The question to be answered is which of 12 crystals that contain hydrogen has an electronic permittivity of 2.69, within 0.05. The electronic permittivity is calculated for one candidate at a time with PBEsol in Quantum ESPRESSO 7.5.

The band gap of each candidate is known from earlier calculations and is listed in the table below.

| candidate | band gap (eV) |
|---|---|
| SrHF (half-Heusler) | 4.4 |
| K2PtH6 (Fm-3m) | 3.8 |
| CsSrH3 (cubic perovskite) | 2.5 |
| BaH2 (fluorite) | 1.0 |
| K4H3Br (Pm-3m) | 3.1 |
| Li4H3Cl (Pm-3m) | 3.9 |
| RbK3H4 (Pm-3m) | 2.9 |
| KHF2 (I4/mcm) | 7.1 |
| K4H3Cl (Pm-3m) | 3.2 |
| LaH2F (P6/mmm) | 2.3 |
| AlHO2 (Pnnm) | 6.1 |
| K4H3F (Pm-3m) | 3.3 |

For crystals that contain hydrogen, earlier results indicate that the electronic permittivity is mostly lower where the band gap is larger. This trend is used in choosing the next candidate.

A first calculation is made for K4H3F, giving 2.62. A value below the target calls for a crystal with a smaller band gap. The choice falls on K4H3Br (3.1 eV), which yields 2.76. Since the result exceeds the target, the next candidate should have a larger band gap. K4H3Cl is chosen (3.2 eV), and 2.70 is obtained. This crystal is therefore the one sought, and the search is ended.